The biaxial strain in the (110) plane at which AlB3N4 (P-4m2) reaches the wanted minimum direct gap

In this part we want to find the biaxial strain in the (110) plane at which the minimum direct gap of AlB3N4 (P-4m2) reaches 3.755 eV, within 0.020 eV. To answer this we ran calculations with r2SCAN in VASP 6.6.1. The runs were limited to -3, -1.5, 0, +1.5 and +3 %, so no other settings were available to us.

The run at 0 % comes out at 4.033 eV. Since this is too high and we do not yet know which way the value changes, we also ran +3 %, which gives 4.067 eV. We went in the wrong direction there. Switching to the other side, at -1.5 %, gives 3.894 eV. The last step went the right way but not far enough, so we went on to -3 %. It gives 3.748 eV. That lies within the tolerance of the target, so no more runs are needed. To hit 3.755 eV exactly, interpolation between the runs suggests a setting of about -2.93 %.